The question is at which share of Nb replaced by Ta the mean nearest-neighbour distance of Nb2AsP (Cm) reaches 2.5550 Å, within 0.0002 Å. Calculations with r2SCAN in VASP answer it. Values can be obtained at 0, 25, 50, 75 and 100 %, but not in between.

The first setting is 25 %. It gives 2.5636 Å. The value is too high. The direction is not yet known. A second run at 75 % gives 2.5555 Å. The value moved toward the target but did not reach it. So the next run is at 100 %, further along. It gives 2.5549 Å. This lies close enough to the target of 2.5550 Å. The search stops after three runs.

For reference, the runs are listed below in the order in which they were made.

```
share replaced (%)  mean nearest-neighbour distance (Å)
25                                               2.5636
75                                               2.5555
100                                              2.5549
```